### Density of Mg2AsI (P3m1) as a function of biaxial strain in the (10-10) plane

This section searches for the biaxial strain in the (10-10) plane that gives Mg2AsI (P3m1) a density of 3.939 g/cm³, with a tolerance of 0.006 g/cm³. All runs use PBE, as implemented in VASP. The available settings are limited to -2.25, -1.5, -0.75 and 0 %.

At −1.5 %, the first run yields 3.897 g/cm³.

It is known that stretching a crystal usually lowers its density. With the value so far too low, the search moves to −2.25 %, which yields 3.939 g/cm³.

The result lies within the tolerance, so the search stops here.